The density of Mo2Si3Ge (Amm2) depends on the strain along [100] under uniaxial stress. Target: 7.09 g/cm³, tolerance 0.01 g/cm³. Each run is a PBEsol calculation in GPAW. The calculations cover -0.8, 0, +0.8 and +1.6 %. No other settings are available.

Run 1 at 0 % gives 7.05 g/cm³. It is known that stretching a crystal usually lowers its density. The value is too low, so −0.8 % is the next setting. It gives 7.09 g/cm³. The target was 7.09 g/cm³. This result is within the tolerance, so the search stops.